### Searching crystals of space group P-43m that contain carbon for a given longitudinal speed of sound

Among 11 crystals of space group P-43m that contain carbon, one is wanted with a longitudinal speed of sound of 5.13 km/s, give or take 0.30 km/s. The longitudinal speed of sound comes from PET-MAD-S 1.6 calculations in UPET, run for one candidate at a time.

For each candidate, the volume per atom is known from earlier calculations:

\begin{tabular}{lr}
\hline
candidate & volume per atom (Å³) \\
\hline
SiSn3C4 & 14.5 \\
Si7C & 17.2 \\
GeSn4C3 & 18.8 \\
Si3SnC4 & 11.7 \\
Si4Ge3C & 18.0 \\
Sn5C3 & 20.2 \\
SiC7 & 6.9 \\
MgBe7C4 & 7.5 \\
Ti4GeC3 & 15.2 \\
Si4GeC3 & 12.5 \\
Ge5C3 & 14.4 \\
\hline
\end{tabular}

The choice here is guided by earlier results for crystals of space group P-43m that contain carbon, where a larger volume per atom has mostly come with a lower longitudinal speed of sound. A first calculation for Si4Ge3C yields a longitudinal speed of sound of 6.92 km/s. Too high. Moving to a larger volume per atom, the next choice is Sn5C3 (20.2 Å³), which yields 4.69 km/s. A straight line through the last two results puts the target at a volume per atom of about 19.8 Å³. Of the candidates left, GeSn4C3 comes nearest, at 18.8 Å³, and gives 5.13 km/s. That matches 5.13 km/s within the tolerance, so this crystal is the one sought, found after three runs.